The biaxial strain in the (0001) plane required for a given band gap of Bi2Te3 (R-3m)

The band gap of Bi2Te3 (R-3m) depends on the biaxial strain in the (0001) plane. The setting at which it reaches 0.477 eV, within 0.010 eV, is located here by calculations with r2SCAN+rVV10 in VASP. It should be understood that results can be obtained solely at -1, 0, +1 and +2 %.

The first run, at 0 %, gives 0.678 eV.

The result lies above the target. To establish which way to move, a second run is made at +2 %, yielding 0.479 eV.

This result agrees with the target of 0.477 eV within the tolerance, and the search ends after two runs.